For AlGa3O6 (R3), the biaxial strain in the (10-10) plane giving an in-plane stress of -6.53 GPa within 0.60 GPa is sought by calculation (PBEsol, VASP 6.6.1). Settings that can be run are limited to -1.6, -0.8, +0.8 and +1.6 %.

Run 1, at +1.6 %, gives 6.04 GPa. The value is too high. More stretching needs more tensile stress, so the search moves to -0.8 %, which gives -3.21 GPa. Straight-line estimate: -1.66 %. Next run at the nearest available setting, -1.6 %. Result -6.55 GPa. That meets the target -6.53 GPa within tolerance. Search stopped after three runs.